The biaxial strain in the (0001) plane is varied until the calculated volume per atom of GaInSeS (P3m1) comes within 0.1 Å³ of 26.1 Å³. All runs use PBE+D3(BJ) in GPAW. Calculations can be carried out only at the following settings: -2.4, -1.2, 0, +1.2 and +2.4 %.

The initial run is made at 0 % and gives 25.3 Å³. At this stage the result was too low. It is known that stretching a crystal usually gives it more volume. Accordingly, the search moved to +1.2 %, where the calculated value was 25.7 Å³.

A straight line through the last two runs reaches the target at about +2.4 %. The nearest available setting, +2.4 %, gives 26.1 Å³. As this is within the tolerance of the target value, no further runs were made. The search required three runs.